The question here is which of 9 crystals that contain lead has a shear modulus of 55.2 GPa to within 4.0 GPa. We calculate the shear modulus candidate by candidate with PBEsol, using SIESTA. Each candidate's formation energy is already available from earlier calculations, and we list these values here.

| candidate | formation energy (eV/atom) |
|---|---|
| BaPb2P2 (P-3m1) | -0.5261 |
| PbTiO3 (cubic perovskite) | -2.4848 |
| BaZr2PbO6 (Pmm2) | -3.0513 |
| SnPb3Te4 (Pm-3m) | -0.3742 |
| SnPbSO2 (P4/mmm) | -0.9101 |
| InPb (R-3m) | -0.0008 |
| Li3Pb (Fm-3m) | -0.3509 |
| BaGe2PbO6 (Fm-3m) | -1.8508 |
| BaPb2As2 (P-3m1) | -0.4884 |

Earlier work on crystals that contain lead shows that their formation energy and shear modulus mostly move in opposite directions: a higher formation energy tends to mean a lower shear modulus. This informs our choice.

The first candidate is SnPb3Te4, with a shear modulus of 28.9 GPa.

Being below the target, this calls for a candidate with a lower formation energy. BaPb2P2, at -0.5261 eV/atom, gives 17.7 GPa.

Contrary to the rule of thumb, BaPb2P2 takes us further from the target. The formation energy evidently does not decide everything, and the search goes on. Being below the target, this calls for a candidate with a lower formation energy. BaGe2PbO6, at -1.8508 eV/atom, gives 114.5 GPa.

Drawing a straight line through the last two points, we expect the target at a formation energy of roughly -1.0393 eV/atom. SnPbSO2, at -0.9101 eV/atom, is the nearest of those remaining and gives 57.3 GPa.

This is close enough to 55.2 GPa to satisfy the tolerance, and we take this crystal as the result.